Setting the biaxial strain in the (0001) plane for a target mean nearest-neighbour distance in La2LuAlO6 (R-3)

We look for the biaxial strain in the (0001) plane that gives La2LuAlO6 (R-3) a mean nearest-neighbour distance of 2.0484 Å, within 0.0010 Å, using PBE calculations in VASP. The available runs cover -2.25, -1.5, -0.75 and 0 % and nothing in between.

Starting from −1.5 %, the calculation gives 2.0403 Å. It is known that stretching a crystal usually moves its atoms apart. With the current value too low, the search moves to 0 % and obtains 2.0580 Å. A straight line through the last two runs reaches the target at about −0.81 %. The nearest available setting is −0.75 %, which gives 2.0489 Å. With the target reached within the tolerance, no further runs are needed. In total the search took three runs.

The table below lists every run described above, in the order in which it was made.

```
strain (%)	mean nearest-neighbour distance (Å)
-1.5	2.0403
0	2.0580
-0.75	2.0489
```